## Searching crystals that contain tellurium for a given maximum zone-centre phonon frequency without LO shift

This page records a search among 12 crystals that contain tellurium for a maximum zone-centre phonon frequency without LO shift of 269.2 cm⁻¹ (tolerance 5.0 cm⁻¹). Each candidate was calculated individually with SevenNet-0+D3(BJ) as implemented in SevenNet.

For each candidate, the mean nearest-neighbour distance has already been calculated. These values are collected below.

```
candidate,mean nearest-neighbour distance (Å)
GaInTeSe (R3m),2.63
Ga4TeSe2S (P3m1),2.45
Zn2BeCdTe2Se2 (Cmm2),2.41
ZnTe (P6_422),2.67
Sc2Sb2Te5Se (R3m),2.90
In2Sb2Te3Se3 (Cm),2.84
BiSbTeSe2 (C2/m),2.87
In2TeSe (P3m1),2.76
MgZnTe2 (Pmn2_1),2.68
Ga3InTe2Se2 (P3m1),2.56
Sb4Te3S3 (C2/m),2.79
In2TeSe (P-3m1),2.76
```

For crystals that contain tellurium, earlier results indicate that the maximum zone-centre phonon frequency without LO shift is mostly lower where the mean nearest-neighbour distance is larger. The choice of candidates follows this tendency.

1. Starting with Sc2Sb2Te5Se, the result is 219.1 cm⁻¹.
2. To raise the result, a candidate with a smaller mean nearest-neighbour distance is needed. Sb4Te3S3, at 2.79 Å, gives 224.0 cm⁻¹.
3. The next candidate is MgZnTe2, selected for its smaller mean nearest-neighbour distance of 2.68 Å, since the previous value was too low. Its result is 272.1 cm⁻¹.

This crystal meets the target within the tolerance and is the one sought.